For BeSiAs2 (I-42d), the thickness of a film with (110) faces is varied until the ionisation energy is within 0.02 eV of 5.17 eV. All runs use PBEsol in GPAW 26.7.0. All structures had been relaxed beforehand using r2SCAN. The data set contains runs at 3.8, 7.5, 11.3 and 15.1 Å and at no other settings.

At 15.1 Å, the first calculation yields 5.08 eV. Result of the first run, at an extreme setting: too low. Settings on one side are therefore excluded, and 7.5 Å is run next. It gives 5.17 eV. That lies within the tolerance, so no further runs are made.